Our question is this: which pressure brings the Fermi velocity of AlRu (CsCl type) to 5.58 ×10⁵ m/s, to within 0.02 ×10⁵ m/s? To find out, we run calculations with PBE in SIESTA 5.4.2. For this question, the runs are limited to 0, 3, 6 and 12 GPa. Other settings cannot be computed here.

We start at 0 GPa and get 5.41 ×10⁵ m/s. Here is what we know so far: the first run used the end of the range, and its value is too low. The remaining settings all lie on one side of it. Trying 3 GPa next, we get 5.50 ×10⁵ m/s. With a straight line through the two latest results, we expect the target near 5.7 GPa. The nearest setting we have is 6 GPa, and there we get 5.58 ×10⁵ m/s. That meets the target: at 6 GPa, the value is 5.58 ×10⁵ m/s. We needed three runs to get here.